### Finding the biaxial strain in the (0001) plane that gives WS2 (P6_3/mmc) the wanted density

To find the biaxial strain in the (0001) plane that brings the density of WS2 (P6_3/mmc) to 8.210 g/cm³, within a tolerance of 0.030 g/cm³, a sequence of PBE+D3(BJ) calculations was run with the unnamed code. Calculations are available only at -2.4, -1.2, 0, +1.2 and +2.4 %, so the answer has to be drawn from these settings.

The first run, at 0 %, gives 7.873 g/cm³. The result so far was too low, and since stretching a crystal usually lowers its density, the next run used −1.2 %, which gave 8.034 g/cm³.

The last two results, joined by a straight line, point to a setting of about −2.5 %. The nearest one, −2.4 %, gives 8.200 g/cm³. Since this meets the target of 8.210 g/cm³ within the tolerance, the search ended here, having required three runs in all.